Calculations with MACE-MPA-0 in MACE were made for one candidate after another, to find among 11 crystals that contain nitrogen one with a density of 5.85 g/cm³ within 0.30 g/cm³. The candidates and their known values of mean atomic mass were as follows.

```
candidate          mean atomic mass (u)
ZrHfTi2N4 (P2/m)                  52.68
ZrHf3N4 (Cmmm)                    85.34
B4AsN3 (Pmm2)                     20.02
AlGa3In2N6 (P31m)                 45.82
AlInAsN (P3m1)                    57.68
HfTaNb4N6 (P3m1)                  67.93
Sc4Al3N7 (R3m)                    25.63
Ti4CrAlN2 (P-6m2)                 37.31
SiSn5N8 (Pm)                      52.41
ZrHf2VN4 (Pmm2)                   69.40
Zr2Hf4CN5 (Cm)                    81.54
```

For crystals that contain nitrogen, earlier results showed that the density was mostly higher where the mean atomic mass was higher. The search made use of this. The search started with ZrHf2VN4, for which the result was 10.21 g/cm³. Since the value was above the target, the search moved to a lower mean atomic mass with Ti4CrAlN2, at 37.31 u, which gave 4.82 g/cm³. A linear estimate from the last two results placed the target near a mean atomic mass of 43.44 u. The closest remaining candidate was AlGa3In2N6, at 45.82 u, which gave 5.95 g/cm³. The result matched the target of 5.85 g/cm³ within the tolerance, so this crystal was the one sought.